The question is which of 12 crystals of space group Pmn2_1 has a shear modulus of 13 GPa, within 1 GPa. The shear modulus is calculated with PET-MAD-S 1.6+D3(BJ) in UPET 0.3.1, one candidate at a time. For each candidate the mean nearest-neighbour distance is already known from earlier calculations, and these values are collected in the following table.

| candidate | mean nearest-neighbour distance (Å) |
|---|---|
| Ga3In3Sb2As2P2 | 2.4956 |
| Cd2TeSe | 2.6888 |
| Sb2TeSI2 | 2.7997 |
| In2SeS | 2.5638 |
| LiAgH2 | 1.8523 |
| WMoTe2Se2 | 2.6095 |
| In2TeS | 2.6654 |
| NbIr2BiS8 | 2.4082 |
| Sn2BrN | 2.3807 |
| RuAsP | 2.3384 |
| Sb2SeSI2 | 2.7399 |
| NbVO5 | 1.7572 |

The choice is guided by earlier results for crystals of space group Pmn2_1, in which the shear modulus mostly falls as the mean nearest-neighbour distance rises.

The crystal Sn2BrN comes first, and its shear modulus turns out to be 22 GPa.

To bring the result down, a crystal with a larger mean nearest-neighbour distance is needed, and NbIr2BiS8, with a mean nearest-neighbour distance of 2.4082 Å, gives 21 GPa.

The value is too high, which points to a larger mean nearest-neighbour distance. The next choice, Ga3In3Sb2As2P2 at 2.4956 Å, yields 31 GPa.

Contrary to the rule of thumb, Ga3In3Sb2As2P2 took the result further from the target, which shows that the mean nearest-neighbour distance does not decide the matter alone. The search goes on. Since the result lies above the target, the next candidate should have a larger mean nearest-neighbour distance. The crystal Cd2TeSe, with 2.6888 Å, gives 13 GPa.

The result lies within the allowed deviation from the target, and this crystal ends the search.